Among 12 films with (010) faces, one with an ionisation energy of 5.933 eV is sought. The tolerance is 0.100 eV. Candidates are calculated one after another with r2SCAN in GPAW. For each candidate, the band gap is already known from previous calculations. The table collects these values.

\begin{tabular}{lrrr}
\hline
candidate & crystal structure & film & band gap (eV) \\
\hline
InAlN2(010) & Cm & 8.3 Å & 1.4 \\
CaF2(010) & Pmc2\_1 & 16.7 Å & 6.5 \\
AlIn2P3(010) & Cc & 7.0 Å & 1.9 \\
Ca2Ge(010) & Pnma & 9.6 Å & 0.3 \\
AlGaS3(010) & Cc & 12.8 Å & 2.5 \\
Al2GaAs3(010) & Imm2 & 12.1 Å & 1.4 \\
ZrHfO4(010) & Pc & 15.7 Å & 4.2 \\
Ge2SnN4(010) & P2\_1/m & 6.4 Å & 0.9 \\
InCuSeS(010) & Cc & 11.9 Å & 0.8 \\
Si2N2O(010) & Cmc2\_1 & 11.1 Å & 3.7 \\
OsP2(010) & Pnnm & 8.8 Å & 0.3 \\
TaNbAsP(010) & Imm2 & 3.4 Å & 0.2 \\
\hline
\end{tabular}

The choice of candidates is guided by earlier results. For films with (010) faces, those with a larger band gap mostly have a higher ionisation energy.

The first run is for CaF2(010). It gives 8.298 eV.

This result is too high. A crystal with a smaller band gap is therefore next. This is Si2N2O(010), with a band gap of 3.7 eV. It gives 6.780 eV.

By a straight line through the last two points, the target lies near a band gap of 2.1 eV. Of the candidates left, AlIn2P3(010) is closest, with 1.9 eV. It yields 5.593 eV.

A linear estimate from the last two results gives a band gap of about 2.4 eV. The closest remaining candidate is AlGaS3(010), with 2.5 eV. Its result is 6.714 eV.

The band gap of the wanted crystal is expected between 1.9 eV and 2.5 eV. This follows from the results so far and the rule used in the search. No untried candidate falls between these values. The search closes after four runs. The nearest result is that of AlIn2P3(010), at 5.593 eV.